The question was at which volume per atom the pressure of Cr (fcc) would reach −17.1 GPa, within 1.0 GPa, and we answered it with r2SCAN calculations in the unnamed plane-wave code. Only the settings 11.182, 11.648, 12.114, 12.235 and 12.58 Å³ are admissible for the calculations.

We opened with a run at 11.648 Å³. It returned 0.0 GPa. At this point the value was too high. We knew that a smaller volume means a higher pressure, so we moved to 12.114 Å³, which gave −9.3 GPa.

Going by a straight line through the two latest results, the target sat at roughly 12.50 Å³. The closest setting on offer was 12.58 Å³, which came out at −16.8 GPa. So we had hit the target within the tolerance and stopped.